Which of 12 crystals that contain arsenic has an effective hole mass of 0.307 mₑ, within 0.030 mₑ? The effective hole mass is calculated with PBEsol in VASP for one candidate at a time. The band gap of the candidates, as obtained in earlier calculations, is summarised in the following table.

| candidate | structure | band gap (eV) |
|---|---|---|
| Na6AsPSe4S4 | P1 | 0.98 |
| MgZnAs2O7 | C2 | 2.40 |
| AlIn4As3P2 | Cm | 0.30 |
| AlGa4As5 | R3m | 0.60 |
| Al2Ga5As6P | R3m | 0.79 |
| Mg3AsP | P-42m | 0.77 |
| B3AsP2 | Imm2 | 1.02 |
| BAs | wurtzite | 1.01 |
| Al3InAsP3 | Cm | 1.39 |
| B3AsP2 | Pmm2 | 0.99 |
| Au6SbAsS6 | R3 | 1.02 |
| Li5AsO | F-43m | 0.48 |

For crystals that contain arsenic, earlier results indicate that the band gap and the effective hole mass mostly rise together: a larger band gap tends to accompany a larger effective hole mass. The choice of candidates follows this. The search starts with B3AsP2 (Pmm2), whose effective hole mass comes out as 0.266 mₑ. Too low a value calls for a larger band gap, so BAs (1.01 eV) follows. It gives 0.297 mₑ. This is the crystal that was looked for, and the search ends.